### Biaxial strain in the (001) plane and the strain normal to the plane of ZnCdHgTe3 (Imm2)

For ZnCdHgTe3 (Imm2), which biaxial strain in the (001) plane gives a strain normal to the plane of -4.183 %, within 0.400 %? Each run is a PBEsol calculation in SIESTA. Only the following settings are available: -3, -1.5, +1.5 and +3 %.

A first calculation at -3 % yields 3.959 %. Because a crystal that is stretched in a plane usually gets thinner across it and the current value is too high, the next setting to try is +1.5 %. This yields -2.042 %.

Draw a straight line through the last two results. It meets the target at roughly +3.1 %. Next run: +3 %, giving -4.176 %. The result is close enough to the target -4.183 %. No further run is needed.

For reference, all runs are shown below in order of execution.

| strain (%) | normal strain (%) |
|---|---|
| -3 | 3.959 |
| 1.5 | -2.042 |
| 3 | -4.176 |